We look among 9 rubidium-doped crystals for a change in volume per atom of 1.15 % within 0.08 %, calculating one candidate after another with PET-OMAD-S in UPET. Distance to the site's neighbours for each candidate, from earlier calculations:

```
candidate    crystal structure                      defect  mean distance to neighbours (Å)
CsH                  rock salt  Rb-doped, cell of 54 atoms                           3.0374
BaSrSi4                   P2/m  Rb-doped, cell of 24 atoms                           3.2597
KHF2                    I4/mcm  Rb-doped, cell of 32 atoms                           2.8320
KH                   rock salt  Rb-doped, cell of 32 atoms                           2.8842
K3NbO8                   I-42m  Rb-doped, cell of 48 atoms                           2.8092
K2Ag8Te3Se3               Pmm2  Rb-doped, cell of 32 atoms                           3.9138
Ba7Ga4As9                 Pmmn  Rb-doped, cell of 40 atoms                           3.3048
CsSi                  I4_1/acd  Rb-doped, cell of 32 atoms                           3.7766
KAu4Sn2                 I4/mcm  Rb-doped, cell of 28 atoms                           3.4828
```

The choice is guided by earlier results for rubidium-doped crystals: a larger distance to the site's neighbours mostly means a smaller change in volume per atom.

The first run, for Rb-doped Ba7Ga4As9, gives −0.22 %.

The result is too low. Rb-doped K3NbO8, with the smaller distance to the site's neighbours of 2.8092 Å, follows and gives 1.13 %.

This is the crystal sought. The search took two runs.